# Search for the share of Sc replaced by Al that gives ScN (rock salt) a target band gap

For ScN (rock salt), the share of Sc replaced by Al is varied until the band gap equals 0.307 eV within 0.100 eV. All runs use PBEsol in FLEUR. No settings other than 0, 25, 50, 75 and 100 % are available for runs.

At 50 %, the first result is 0.600 eV.

Too high. Since one run does not show which way to go, 25 % is tried next and gives 0.296 eV.

This is within the tolerance of the target, and the search ends.

For exactly 0.307 eV, interpolation gives about 25.9 %.